Which pressure gives YScAlN3 (Imm2) a band gap of 0.44 eV, within 0.01 eV? Runs with PBE in CP2K 2026.2 are carried out until this is settled. Only the settings 0, 4, 8 and 12 GPa can be used in the calculations.

The first run, at 0 GPa, gives 0.57 eV. An initial value above the target, obtained at the limit of the range, left settings on only one side to try. Next was 4 GPa: 0.53 eV.

A linear estimate from the last two runs places the target near 13.0 GPa. We therefore run at 12 GPa, the closest setting available, and obtain 0.45 eV. Since this is within the tolerance, the search is complete.